### Target volume per atom for Sn2TeS3 (R-3m): search over strain along [11-20] under uniaxial stress

For Sn2TeS3 (R-3m), we look for the strain along [11-20] under uniaxial stress at which the volume per atom equals 25.41 Å³ to within 0.02 Å³. Each run uses PBEsol in the unnamed plane-wave code. The available runs cover -2, -1, 0, +1 and +2 % and no other settings.

At 0 %, the first result is 25.50 Å³. So far the result is too high. It is known that stretching a crystal usually gives it more volume. This points to -1 % as the next setting, which yields 25.41 Å³. This is within the tolerance, so the search stops here.